This brief looks among 15 crystals of four elements for one with a minimum direct gap of 2.74 eV, with a tolerance of 0.08 eV. Runs use HSE06 in the unnamed plane-wave code, one candidate at a time. The crystal structures were relaxed beforehand with PBE+D3(BJ).

For guidance, here is the mean atomic mass of each candidate, known beforehand.

| candidate | structure | mean atomic mass (u) |
|---|---|---|
| Sc2Bi2Te3Se3 | Cm | 112.8 |
| W2Mo2Se5S3 | P3m1 | 87.6 |
| HfPtSe2S2 | P2/m | 99.3 |
| HfSn2Se3S3 | P3m1 | 83.2 |
| GaTlSeS | P3m1 | 96.3 |
| Mo2TeSe2S | P3m1 | 84.9 |
| ZnHgH3F | Amm2 | 48.0 |
| GaInSeS | P-6m2 | 73.9 |
| Bi2TeSeS | R3m | 131.3 |
| ScBiTe2Se | R3m | 117.6 |
| Li3AgAuBr5 | Imm2 | 72.5 |
| CaMg2HgO4 | R3m | 44.2 |
| PtSnSe2S2 | Pm | 89.3 |
| BiAsTe2Se | R3m | 123.6 |
| LiLaSO | P4/nmm | 48.5 |

Among crystals of four elements, a higher mean atomic mass has mostly gone with a smaller minimum direct gap in earlier results. This guides which candidate I try next.

My first run is for GaTlSeS. The minimum direct gap is 0.79 eV.

Since the value falls short, I move to a lower mean atomic mass and choose CaMg2HgO4 (44.2 u). The result is 2.69 eV.

That puts it within the tolerance of the target, so this is the crystal sought, found after two runs.